# A crystal with the wanted minimum direct gap among crystals that contain tungsten

Which of these 10 crystals that contain tungsten has a minimum direct gap of 1.837 eV, within 0.030 eV? I calculated the minimum direct gap one candidate at a time with PBE0@PBE in GPAW 26.7.0. All structures come from an earlier relaxation with rev-vdW-DF2.

Known mean atomic mass for all candidates:

<table>
<tr><th>candidate</th><th>mean atomic mass (u)</th></tr>
<tr><td>WMoTe3Se (Pm)</td><td>124</td></tr>
<tr><td>WMo2Te6 (P3m1)</td><td>127</td></tr>
<tr><td>WMoSe4 (Cc)</td><td>99</td></tr>
<tr><td>WMo2Se6 (P3m1)</td><td>94</td></tr>
<tr><td>WMoTe2Se2 (Pm)</td><td>115</td></tr>
<tr><td>WMoTe4 (C2/m)</td><td>132</td></tr>
<tr><td>WMoTe4 (Pmma)</td><td>132</td></tr>
<tr><td>W4Te7Se (P3m1)</td><td>142</td></tr>
<tr><td>WMo2O6 (P3m1)</td><td>52</td></tr>
<tr><td>WMo2S6 (P3m1)</td><td>63</td></tr>
</table>

Past results on crystals that contain tungsten point one way. A higher mean atomic mass usually comes with a smaller minimum direct gap, and that helps decide what to try. I started with WMoTe2Se2, which gives a minimum direct gap of 2.185 eV. That's too high, so next is a crystal with a higher mean atomic mass: W4Te7Se, at 142 u. It gives 1.831 eV. That matches the target of 1.837 eV, and the search is done after two runs.